The goal is to find the biaxial strain in the (0001) plane at which the volume per atom of InAlN2 (P3m1) comes to 13.321 Å³, give or take 0.030 Å³. The tool for this is SevenNet-0, run in SevenNet. The calculations could be run only at -1.5, -0.75, 0, +0.75 and +1.5 %.

At +0.75 %, the first calculation yields 13.442 Å³.

The value stands too high at this point. Because stretching a crystal usually gives it more volume, the right move is clear. The search goes to 0 %. There it finds 13.302 Å³. This meets the target closely enough, and the search ends.